### TiSi2C3 (I-4m2): finding the right biaxial strain in the (001) plane for a target density

Take TiSi2C3 (I-4m2). Which biaxial strain in the (001) plane gives it a density of 3.28 g/cm³, to within 0.01 g/cm³? We'll find out by running PET-OMat-S in UPET. Runs are possible at 0, +1, +2 and +3 %. That's the full list.

At 0 %, the result is 3.39 g/cm³. That's our starting point. Right now we are too high. Here is the physics: stretching a crystal usually lowers its density. That points to +1 %. The result is 3.35 g/cm³. The straight line through the last two results reaches the target near +2.8 %. So next is +3 %, the closest we have. That gives 3.28 g/cm³. Close enough to 3.28 g/cm³. We can stop.